### Progress on finding the strain along [010] under uniaxial stress that gives Ti2V2Si3Ge (Pm) the wanted uniaxial stress

We have been determining, by calculation with PBE in VASP 6.6.1, which strain along [010] under uniaxial stress gives Ti2V2Si3Ge (Pm) a uniaxial stress of -3.53 GPa to within 0.30 GPa. Only the settings -2, -1, +1 and +2 % were available for runs, and no values between them have been computed.

Our starting point was +2 %, where the calculation gave 3.14 GPa.

The value obtained so far was too high, and since more stretching needs more tensile stress, the search moved to -1 %, which gave -1.69 GPa.

The last two runs, joined by a straight line, point to about -2.1 %. At -2 %, the nearest setting we could use, the calculation gave -3.42 GPa.

Since this is within the tolerance, the search was complete.

The table below lists all runs described so far, in the order in which they were made.

```
strain (%)	uniaxial stress (GPa)
2	3.14
-1	-1.69
-2	-3.42
```